Search over 8 films with (010) faces that contain iodine for an ionisation energy of 2.6 eV, within 0.1 eV. Method: PBE. Program: VASP. One candidate per run. From earlier calculations, the candidates have the following values of band gap.

| candidate | crystal structure | film | band gap (eV) |
|---|---|---|---|
| BaI2(010) | Pnma | 5.4 Å | 4.209 |
| LiPbIO(010) | C2/m | 8.1 Å | 2.715 |
| BiSI(010) | Pnma | 8.3 Å | 2.145 |
| Ca4AsPI2(010) | C2/m | 10.9 Å | 1.173 |
| BiSeI(010) | Pnma | 8.4 Å | 1.924 |
| Bi4AsTe4I(010) | C2/m | 8.7 Å | 0.374 |
| Ba6SiGeI4(010) | Fdd2 | 10.7 Å | 0.404 |
| Ca4TeCI2(010) | C2/m | 10.4 Å | 0.556 |

For films with (010) faces that contain iodine, band gap and ionisation energy mostly rise together: a larger band gap, a higher ionisation energy. This guides which candidate comes next.

The first candidate is LiPbIO(010). Its ionisation energy is 5.4 eV.

Too high, so the search moves to a smaller band gap. Ba6SiGeI4(010) has 0.404 eV and gives 2.6 eV.

This is the crystal searched for. The search ends.